The aim is to find the strain along [010] under uniaxial stress at which Ti2NClF2 (Pmmm) has a mean nearest-neighbour distance of 2.048 Å, within 0.002 Å. Method: PBEsol in SIESTA. Runs are possible only at the following settings: -3, -2, -1 and 0 %.

The search starts at -3 %, with a result of 2.039 Å. The current value is too low. It is known that stretching a crystal usually moves its atoms apart. This points to -2 %, and the run there gives 2.048 Å. Close enough to the target. Search finished after two runs.